This search fixes the share of O replaced by N for which AlGaO3 (Cm) reaches a lattice parameter a of 12.1454 Å, give or take 0.0040 Å. Calculations: PBEsol, VASP 6.6.1. The only settings we can calculate are 0, 5.56, 8.33 and 16.67 %.

The run at 8.33 % gives 12.1179 Å. The result lies below the target. To find out which way to go, we run at 16.67 % and get 12.1458 Å. Done after two runs: 16.67 % yields 12.1458 Å, close enough to 12.1454 Å. An interpolation between the runs puts an exact 12.1454 Å near 16.55 %.